Finding a target longitudinal speed of sound among crystals of space group C2/m

Using MACE-MPA-0 in MACE, we calculate the longitudinal speed of sound of candidates from a set of 12 crystals of space group C2/m, one at a time, until one lies within 0.1 km/s of 9.8 km/s. Here are the volumes per atom of the candidates, all from earlier calculations.

```
candidate,volume per atom (Å³)
AlGa2Cu3O6,11.1
W3Si4Ge2,14.1
Co5Pd2,12.4
Ta2NbAlCo8,12.4
Nb2Co7,12.3
Al4SiO8,9.8
Sc4GeO8,12.3
AlGa2Ag3O6,12.2
AlGa2Au3O6,12.2
CdCu2SnO4,14.7
Mg2Ag5,18.2
Zr3Nb2O10,11.1
```

Among crystals of space group C2/m, a larger volume per atom mostly goes with a lower longitudinal speed of sound, according to earlier results. That helps us decide which candidate to try.

First we calculate Co5Pd2 and get 5.5 km/s. Too low. We pick Al4SiO8, whose volume per atom is smaller at 9.8 Å³, and obtain 9.8 km/s. Its value is close enough to 9.8 km/s, which makes it the crystal we wanted. The search took two runs.